We want the mean nearest-neighbour distance of LuAuSn (half-Heusler) to be 2.8722 Å, within 0.0020 Å, and vary the pressure to get there. The calculations use PBE in VASP. Only the following settings can be run: 0, 1, 2 and 3 GPa.

The first run, at 0 GPa, gives 2.8841 Å. Current value: too high. Because pressure usually brings the atoms closer together, the search moves toward 2 GPa. Result: 2.8625 Å. A linear estimate through the two latest runs points to about 1.1 GPa. Taking the nearest setting, 1 GPa, we obtain 2.8729 Å. That is close enough to the target 2.8722 Å, and the search ends after three runs.